This section reports on a search among 13 crystals of space group P4mm for one with a bulk modulus of 111.7 GPa, with a tolerance of 8.0 GPa. Each candidate is calculated in turn with MACE-MPA-0 in MACE.

The table below records the volume per atom of the candidates, taken from earlier calculations.

| candidate | volume per atom (Å³) |
|---|---|
| Nb3Mo3C4 | 12.381 |
| TiAlNiAg | 14.874 |
| ScNb3Al12 | 15.985 |
| TaCo3Ru3W | 13.444 |
| Mn3GaFe3Ge | 12.423 |
| Al3NiRhRu | 13.090 |
| FeNi9PdPt | 11.854 |
| TiNbCN | 10.557 |
| HfNbPb2O6 | 14.550 |
| Al5NiPt2Ru2 | 13.670 |
| PbTiO3 | 14.435 |
| RhBiSO2 | 16.475 |
| HfTaNbRu3 | 16.433 |

Within crystals of space group P4mm, earlier results suggest that the bulk modulus is mostly lower where the volume per atom is larger. The candidates are chosen with this in mind. The first candidate is TiNbCN, whose bulk modulus comes out as 286.9 GPa. The result lies above the target. Accordingly, HfNbPb2O6 was selected, whose volume per atom of 14.550 Å³ is larger. Its calculation yielded 110.2 GPa. The result matches the target of 111.7 GPa, so this is the crystal that was looked for.